We want the share of Ta replaced by Nb at which Ta3CN2 (Amm2) has a density of 11.52 g/cm³, to within 0.30 g/cm³. The runs below use PBE in Quantum ESPRESSO. Only the settings 0, 33.3, 66.7 and 100 % can be used here, so any value in between has to be judged from these runs.

The first run, at 0 %, gives 13.71 g/cm³. Starting from an extreme setting, the first result was too high. Settings on that side are exhausted by definition, so we move inward to 33.3 %. The result there is 11.66 g/cm³. This is acceptably close to the target of 11.52 g/cm³, so the search is complete.